Search over the biaxial strain in the (10-10) plane for a specified density in Ta3V3GaGe (R3)

Target: a density of 11.53 g/cm³ for Ta3V3GaGe (R3), within 0.01 g/cm³. The setting varied is biaxial strain in the (10-10) plane, and each run is carried out with PBEsol in VASP. Calculations can be carried out only at -1.5, -0.75, 0, +0.75 and +1.5 %, so any answer is restricted to these settings.

At −1.5 %, the initial run yields 11.70 g/cm³.

Because stretching a crystal usually lowers its density and the current value is too high, the workflow selects 0 % as the next setting. It returns 11.56 g/cm³.

The step was not large enough. Going on to +1.5 % gives 11.48 g/cm³.

A linear estimate from the last two results puts the target at roughly +0.56 %, so the next run is at +0.75 %. It gives 11.52 g/cm³.

As this falls within the tolerance, the search is complete after four runs.